## Finding the share of Sn replaced by Ti that gives SiSnS4 (P-4m2) a target volume per atom

The aim was a volume per atom of 21.46 Å³ for SiSnS4 (P-4m2), to within 0.07 Å³, by adjusting the share of Sn replaced by Ti. The calculations used PBE+D3(BJ) in the unnamed code. It should be said that the calculations are restricted to 0, 25, 50, 75 and 100 %.

At 75 %, the calculation gives 21.80 Å³.

Too high, but with only one run the direction is unknown. A run at 50 % gave 22.10 Å³.

This took the value further from the target. A run on the other side, at 100 %, gave 21.51 Å³.

This meets the target within the tolerance. The search is complete after three runs.

The table that follows lists each of the runs described above, in the order in which they were carried out.

| share replaced (%) | volume per atom (Å³) |
|---|---|
| 75 | 21.80 |
| 50 | 22.10 |
| 100 | 21.51 |